Which of 11 crystals of space group Pm-3m that contain fluorine has a maximum zone-centre phonon frequency without LO shift of 375.2 cm⁻¹, within 5.0 cm⁻¹? The maximum zone-centre phonon frequency without LO shift is calculated with PBE in VASP, one candidate at a time. Earlier calculations give the mean nearest-neighbour distance of each candidate:

| candidate | mean nearest-neighbour distance (Å) |
|---|---|
| Ba3PbF8 | 2.646 |
| Ca3PbF8 | 2.426 |
| Mg3PbF8 | 2.261 |
| Ca3PF3 | 2.651 |
| Sr3CdF8 | 2.459 |
| BaSr3F8 | 2.567 |
| Sr3PbF8 | 2.547 |
| Zn3CdF8 | 2.234 |
| Sr3CaF8 | 2.463 |
| Ca3CdF8 | 2.386 |
| Ba3CdF8 | 2.529 |

Among crystals of space group Pm-3m that contain fluorine, a larger mean nearest-neighbour distance has mostly gone with a lower maximum zone-centre phonon frequency without LO shift in earlier results. The choice follows this trend.

The first candidate is Sr3PbF8, with a maximum zone-centre phonon frequency without LO shift of 338.9 cm⁻¹. The last result is too low. A smaller mean nearest-neighbour distance points to Ca3PbF8 (2.426 Å), which gives 378.2 cm⁻¹. With 378.2 cm⁻¹, Ca3PbF8 meets the target of 375.2 cm⁻¹.